### Search of crystals that contain aluminium for a specified value of Young's modulus

The aim is to identify which of 10 crystals that contain aluminium has a Young's modulus of 171.79 GPa, within 3.00 GPa. The Young's modulus is calculated for one candidate at a time, using PET-OMat-S in UPET 0.3.1.

For all candidates, the formation energy has already been calculated. The values are collected below.

| candidate | structure | formation energy (eV/atom) |
|---|---|---|
| Al4NiPt2Ru | Pmmm | -0.8441 |
| Al3GaNi4 | P4/mmm | -0.5804 |
| AlGa6SbAs6 | Cm | -0.3035 |
| Al2AsP | Pmn2_1 | -0.5509 |
| Al2In2CoAu | R-3m | -0.2261 |
| Al4Cu2AsPSe4 | C222 | -0.5928 |
| Al2GaAs2N | P3m1 | -0.2764 |
| Al6AsP5 | Pmm2 | -0.6013 |
| AlRh | P3m1 | -0.3908 |
| TiAl4Ag2Mo | P4/mmm | -0.0086 |

Earlier results for crystals that contain aluminium show that those with a higher formation energy mostly have a lower Young's modulus. This relation is used to guide the choice of candidates.

The first calculation is carried out for Al2In2CoAu and yields a Young's modulus of 84.04 GPa. Being below the target, this result points to a crystal with a lower formation energy. Al4NiPt2Ru, whose formation energy is -0.8441 eV/atom, gives 168.89 GPa. The value agrees with the target of 171.79 GPa within the tolerance, so this crystal is the one being looked for.